Among 9 crystals of three elements, a crystal is sought whose effective electron mass lies within 0.030 mₑ of 0.393 mₑ. The effective electron mass is obtained candidate by candidate from PBEsol calculations in the unnamed plane-wave code. The band gap of each candidate is known from earlier calculations and is listed below.

```
candidate           band gap (eV)
MgCdO2 (P4/nmm)             0.708
Hf3SnO8 (Cmmm)              2.054
Zn6Se5S (P31m)              1.392
CeSnO4 (P4/nmm)             0.813
Zn3HgS4 (P3m1)              0.826
Zr3HfO8 (R-3m)              3.367
ScIn3C3 (P6_3/mmc)          0.435
SrCaF4 (P4/mmm)             6.902
ThZr2O6 (C2/m)              4.390
```

The choice among the candidates draws on earlier results for crystals of three elements, in which those with a larger band gap mostly also have a larger effective electron mass.

The search started from ScIn3C3, for which the calculated effective electron mass is 0.092 mₑ.

Since the value falls short of the target, the next candidate was chosen with a larger band gap. This is Hf3SnO8, at 2.054 eV, and the result was 0.659 mₑ.

The last two results, taken on a straight line, point to a band gap of approximately 1.294 eV. This is best matched among the remaining crystals by Zn6Se5S, with 1.392 eV. The result was 0.108 mₑ.

The search now ends without a result. According to the results so far and the rule that directed the search, a band gap between 1.392 eV and 2.054 eV would be needed. None of the candidates not yet tried has a value in that range. The closest result belongs to Hf3SnO8, with 0.659 mₑ.